### Searching crystals of three elements for a target mean nearest-neighbour distance

Which of 14 crystals of three elements has a mean nearest-neighbour distance of 1.8229 Å, within 0.0400 Å? The mean nearest-neighbour distance is calculated with PW91 in SIESTA for one candidate at a time. The table below lists each candidate together with its mean atomic mass, which is known beforehand.

\begin{tabular}{lr}
\hline
candidate & mean atomic mass (u) \\
\hline
AlGaO3 (Cm) & 29 \\
Ag2AuSn (Amm2) & 133 \\
CrIn2O6 (P-31m) & 42 \\
ScPtBi (half-Heusler) & 150 \\
NaCrSe2 (R-3m) & 58 \\
InCuO (Cmme) & 65 \\
LiTaO3 (Cmcm) & 47 \\
Al3Sb2N (I-4m2) & 56 \\
AlInAs2 (R3m) & 73 \\
Cr2MoO9 (Cmmm) & 29 \\
TaBiO4 (I4\_1/amd) & 76 \\
Ti4CN3 (P4/mmm) & 31 \\
ZrTiGe2 (Pmn2\_1) & 71 \\
ZrTiO4 (Cmmm) & 34 \\
\hline
\end{tabular}

For crystals of three elements, earlier results indicate that the mean atomic mass and the mean nearest-neighbour distance mostly rise together: a higher mean atomic mass tends to accompany a larger mean nearest-neighbour distance. The choice of candidates follows this.

Starting with ZrTiGe2, the mean nearest-neighbour distance is found to be 2.6667 Å. To bring the value down, the next candidate is AlGaO3, with a lower mean atomic mass of 29 u. Its result is 1.8478 Å. With this result the search for a crystal matching 1.8229 Å is complete.